### BN (zinc blende): matching a target shortest interatomic distance by varying the shear strain ε_xy

The task was to set the shear strain ε_xy so that BN (zinc blende) had a shortest interatomic distance of 1.549 Å, within 0.001 Å. Calculations with r2SCAN in the unnamed code answered it. We could run the calculations at 0, +0.29, +0.57, +0.86, +1.14, +1.43, +1.71 and +2 % and at no other settings.

The search began at +1.14 %, which gave 1.552 Å.

The value lay above the target. One run could not tell us which way to move. At 0 %, we got 1.563 Å.

A linear estimate put the target at about +1.45 %. The next run used +1.43 %, the nearest setting. Result: 1.549 Å.

This lay within the tolerance of the target, so we stopped.